The question is which pressure brings the change in volume per atom of AlCo (CsCl type) to -3.903 % within 0.200 %. It is answered by runs with LDA in CP2K 2026.2. Results can be obtained at 3, 6, 9 and 12 GPa only.

The first run, at 12 GPa, gives -5.061 %.

At the extreme setting of the first run, the value is too low. This leaves settings on one side only. The search moves to 9 GPa. It gives -3.916 %.

This is within the tolerance. The search ends.